Calculations with PBE (GPAW) were used to establish which biaxial strain in the (111) plane brings the mean nearest-neighbour distance of SrZrO3 (cubic perovskite) to 2.2667 Å, with a tolerance of 0.0009 Å. Only the settings 0, +1, +2 and +3 % were accessible in the calculations.

The search begins at 0 %, where the result is 2.2550 Å. The value obtained so far is too low. Since stretching a crystal usually moves its atoms apart, the next run uses +1 %, which gives 2.2607 Å.

From a straight line through the two most recent results, the target should be met at roughly +2.1 %. At +2 %, the nearest available setting, the result is 2.2669 Å. The search stops at +2 %, which gives 2.2669 Å and so meets the target.

Below, the complete set of runs described in this section is given in the sequence in which they were made.

```
strain (%)  mean nearest-neighbour distance (Å)
0                                        2.2550
1                                        2.2607
2                                        2.2669
```